Finding a wanted band gap among crystals of three elements

Which of 13 crystals of three elements has a band gap of 5.967 eV, within 0.200 eV? I calculate the band gap with PBE0 in VASP, one candidate at a time. The geometries were fixed in advance by a relaxation with PBEsol, and these calculations used them as they were.

The mean atomic mass of each candidate is already known and is listed below.

```
candidate              mean atomic mass (u)
Na6BiN (P-6m2)                        45.12
HgZnTe2 (P6_3mc)                     130.29
LuAsO4 (I4_1/amd)                     52.31
ScTaO4 (P-4m2)                        48.32
Al5Sb4As (Cm)                         69.69
Cs2PtBr6 (Fm-3m)                     104.48
K2MnF6 (Fm-3m)                        27.46
Ga3InN4 (P-4m2)                       47.50
LuNiBi (half-Heusler)                147.55
YAlO3 (P6_3/mmc)                      32.78
Mg3ZnO4 (R-3m)                        25.29
Li2CN2 (I4/mmm)                       10.78
ZrSiO4 (F-43m)                        30.55
```

Among crystals of three elements, a higher mean atomic mass mostly goes with a smaller band gap, as earlier results show. This tells me which candidate to try. First I calculate ScTaO4, which gives 4.836 eV. To bring the value up, I go to a crystal with a lower mean atomic mass: K2MnF6 (27.46 u). It gives 6.395 eV. From the last two results, a straight line suggests a mean atomic mass near 33.19 u. I take YAlO3, the nearest of those left at 32.78 u, and obtain 6.104 eV. The result for YAlO3, 6.104 eV, lies within the tolerance, so I stop here.